## Matching a desired volume per atom within crystals of space group Cm

Which of 11 crystals of space group Cm has a volume per atom of 23.03 Å³, within 1.00 Å³? Candidates are calculated one at a time with r2SCAN in VASP 6.6.1. The mean atomic mass is available for all candidates and appears in the following table.

\begin{tabular}{lr}
\hline
candidate & mean atomic mass (u) \\
\hline
Sn2Sb2Se5 & 97 \\
Zn5CdO6 & 45 \\
Sc3AlIn3N7 & 43 \\
CaMg2CdTe4 & 89 \\
SiGeN2O & 29 \\
Sc2HfGeO7 & 41 \\
Ge2Bi2Se5 & 106 \\
Sc2AlGaSe6 & 66 \\
Cs4Bi2AsCl3 & 113 \\
Ge3Sb2Te3Se3 & 98 \\
Cd2Hg2Te3Se & 136 \\
\hline
\end{tabular}

Earlier results are available for crystals of space group Cm. They show that the volume per atom mostly rises with the mean atomic mass, so a higher mean atomic mass points to a larger volume per atom. This guides the selection.

For Ge2Bi2Se5, the first candidate, the volume per atom is 28.17 Å³. Since the value is too high, CaMg2CdTe4 is taken next for its lower mean atomic mass of 89 u. The result is 36.67 Å³. The rule of thumb fails for CaMg2CdTe4, whose result moved away from the target. The mean atomic mass does not account for everything. Since the value is too high, Zn5CdO6 is taken next for its lower mean atomic mass of 45 u. The result is 12.58 Å³. A straight line through the last two results puts the target at a mean atomic mass of about 64 u. Of the remaining candidates, Sc2AlGaSe6 comes nearest, with 66 u. It gives 23.57 Å³. This crystal meets the target within the tolerance. The search is complete.